Task: set the biaxial strain in the (110) plane so that the in-plane stress of Si2Sn (I-4m2) is -1.82 GPa, within 0.20 GPa. Method: PET-MAD-S 1.6. Program: UPET 0.3.1. Only the settings -1.6, -0.8, +0.8 and +1.6 % can be computed.

At +0.8 %, the first run gives 0.82 GPa. The value is too high. We know that more stretching needs more tensile stress. So we move to -0.8 %. The result is -0.86 GPa. A straight line through the last two runs reaches the target at about -1.71 %. The nearest available setting is -1.6 %. It gives -1.74 GPa. The target -1.82 GPa is met within the tolerance. The search ends here.